Which of 11 crystals with the half-Heusler structure has an elastic constant C44 of 59.80 GPa, within 3.00 GPa? To answer this, the candidates are calculated one at a time with PBEsol in GPAW 26.7.0.

For each candidate, the formation energy is already known from earlier calculations. The following table gives these values.

| candidate | formation energy (eV/atom) |
|---|---|
| AlCuRu | 0.253 |
| AlCuAg | 0.098 |
| LuPdSb | −1.079 |
| HfPtGe | −0.983 |
| LiZnP | −0.546 |
| MnNiSb | −0.161 |
| ScNiSb | −0.961 |
| KAlSi | 0.353 |
| SrMgGe | −0.433 |
| TiNiGe | −0.747 |
| LiAlGe | −0.287 |

The choice is guided by earlier results. For crystals with the half-Heusler structure, those with a higher formation energy mostly show a lower elastic constant C44.

The search starts with AlCuRu. It gives 16.93 GPa. This falls short of the target. The next crystal, LiZnP, has a lower formation energy of −0.546 eV/atom. Its result is 59.75 GPa. So this crystal meets the target of 59.80 GPa. The search stops.